For GaAlAs2 (Pmn2_1), the share of As replaced by P is sought that gives a mean nearest-neighbour distance of 2.3654 Å, with a tolerance of 0.0050 Å. All runs use MACE-MPA-0+D3(BJ) in MACE 0.3.16. The protocol allows calculations at 0, 25, 50, 75 and 100 % and at no intermediate or further settings.

First setting: 50 %. Result: 2.3862 Å. Too high. To learn which direction lowers it, the next run is at 25 %, which gives 2.4068 Å. On a linear estimate the target lies at about 75 %. Of the settings available, 75 % is nearest. It gives 2.3666 Å. The value is within the tolerance, which ends the search after three runs.